The question here is at which pressure the lattice parameter a of La2ScGaO6 (P4/mmm) reaches 3.937 Å, within 0.006 Å. We answer it with LDA calculations in VASP. The choice is limited to 0, 5, 10 and 20 GPa. Runs at other settings are not possible.

A first run at 20 GPa yields 3.825 Å. The result so far is too low, and pressure usually shortens the lattice parameters. On that basis the search continues with 5 GPa, which returns 3.905 Å. The last two points, joined by a straight line, suggest about -1.0 GPa. We take the nearest available setting, 0 GPa, which gives 3.937 Å. This is within the tolerance, so the search ends here.